**Finding the pressure that gives Cd3Te2Se (P3m1) a specified band gap**

For Cd3Te2Se (P3m1), the pressure is sought at which the band gap equals 0.33 eV within a tolerance of 0.01 eV. The calculations are done with PBEsol in FLEUR. All calculations use crystal structures that had previously been relaxed with LDA. Calculations can be carried out only at the following settings: 0, 1.5, 3, 4.5 and 6 GPa.

Starting at 4.5 GPa, the calculation gives 0.38 eV. The result lies above the target, and one run alone does not indicate the direction of change. A second run at 6 GPa gives 0.40 eV. The result moved away from the target. The next run is therefore made at 3 GPa, on the other side, and gives 0.36 eV. The change was in the right direction but too small. Moving further, to 1.5 GPa, gives 0.33 eV. This result is acceptable within the tolerance, which ends the search.

All of the runs discussed above appear in the following table, in chronological order.

\begin{tabular}{lr}
\hline
pressure (GPa) & band gap (eV) \\
\hline
4.5 & 0.38 \\
6 & 0.40 \\
3 & 0.36 \\
1.5 & 0.33 \\
\hline
\end{tabular}